I sought the pressure at which the lattice parameter a of H3C3S (P2_1/c) comes to 5.82 Å with a tolerance of 0.02 Å, running rVV10 calculations in VASP 6.6.1 at several settings. Calculations are available only at the following settings: 0, 2, 4 and 6 GPa.

A first calculation at 0 GPa yields 6.23 Å. The search has so far produced a value that is too high. As pressure usually shortens the lattice parameters, the setting to try next is 2 GPa. Its result is 6.04 Å. Drawing a straight line through the two most recent points, I expect the target at about 4.3 GPa. The nearest setting I can use is 4 GPa, giving 5.92 Å. On a linear estimate from the last two runs, the target lies at about 5.7 GPa. The next run was therefore at 6 GPa, which is as close as the settings allow, and it gives 5.83 Å. The result falls within the tolerance, and four runs were enough to reach it.